# Sifting through crystals that contain palladium for a given bulk modulus

There are 15 crystals that contain palladium to choose from, and the target is a bulk modulus of 160.53 GPa, within 5.00 GPa. Each candidate gets its own MACE-MPA-0 calculation in MACE.

Earlier calculations already give the formation energy of each candidate, as the table shows.

| candidate | structure | formation energy (eV/atom) |
|---|---|---|
| Co4CuPdPt2 | P2/m | 0.0427 |
| PdSb | NiAs type | −0.4483 |
| Co3PdSiGe | Pmma | −0.2446 |
| Fe9CoPd2 | P4/mmm | 0.0413 |
| Co3PdRuSi10 | Imm2 | −0.3941 |
| Co3Pd2MoSi3 | Amm2 | −0.4526 |
| TiAgPd2 | Pmmn | −0.4155 |
| PdPtW | Imm2 | −0.2604 |
| CuPdSn2 | P-3m1 | −0.2701 |
| Pd3PtSi2Ge2 | Pm | −0.5223 |
| EuAgPdAs2 | P4/nmm | −0.6829 |
| Fe3Co4Pd5 | Pmmm | −0.0040 |
| Fe2CoNi4Pd | C2/m | −0.0312 |
| Co4PdPt2Rh | P2/m | 0.0170 |
| Fe9NiPd2 | P4/mmm | 0.0500 |

Among crystals that contain palladium, a higher formation energy has mostly gone together with a higher bulk modulus in earlier results, and that pattern guides the search. A calculation for Fe2CoNi4Pd opens the search and yields 194.70 GPa. Since the value is above the target, Co3PdSiGe follows, its formation energy of −0.2446 eV/atom being lower. It returns 188.89 GPa. Above the target, then. Next in line is Co3PdRuSi10, chosen for its lower formation energy of −0.3941 eV/atom, and it gives 166.62 GPa. Going by a straight line through the last two results, the target should sit at a formation energy of about −0.4350 eV/atom. Next comes PdSb (−0.4483 eV/atom), giving 100.52 GPa. The last two points suggest, along a straight line, a formation energy near −0.3991 eV/atom. Among those left, TiAgPd2 is closest at −0.4155 eV/atom, and its result is 147.15 GPa. In the end, no crystal turned up. Between −0.4155 eV/atom and −0.3941 eV/atom is where the formation energy of the sought crystal ought to fall, according to both the rule behind the search and the values obtained so far, but every candidate not yet tried lies outside that band. The best near miss was Co3PdRuSi10, at 166.62 GPa.